The aim is to identify, among 12 crystals of two elements, one with a maximum zone-centre phonon frequency without LO shift of 518.49 cm⁻¹ within 10.00 cm⁻¹. The candidates are calculated one after the other with MS2 in GPAW. From earlier calculations, the mean nearest-neighbour distance is known for each of the candidates. The table below gives these values.

```
candidate    structure  mean nearest-neighbour distance (Å)
RbCl         rock salt                                 3.30
SiC           wurtzite                                 1.89
HfN          rock salt                                 2.25
SiSn       zinc blende                                 2.60
ZnTe       zinc blende                                 2.63
CdSe       zinc blende                                 2.64
WMo          CsCl type                                 2.72
MgO          rock salt                                 2.11
GaSb       zinc blende                                 2.65
TaSi         rock salt                                 2.56
SiGe       zinc blende                                 2.40
TaMo         CsCl type                                 2.77
```

Among crystals of two elements, earlier results indicate that the maximum zone-centre phonon frequency without LO shift is mostly lower where the mean nearest-neighbour distance is larger. The candidates are selected with this in mind.

The search begins with TaMo, and its maximum zone-centre phonon frequency without LO shift is found to be 231.99 cm⁻¹. The value is too low. The next candidate is therefore HfN, whose mean nearest-neighbour distance is smaller, at 2.25 Å, and for which 516.92 cm⁻¹ is obtained. The target of 518.49 cm⁻¹ is met within the tolerance, and the search among the crystals ends here.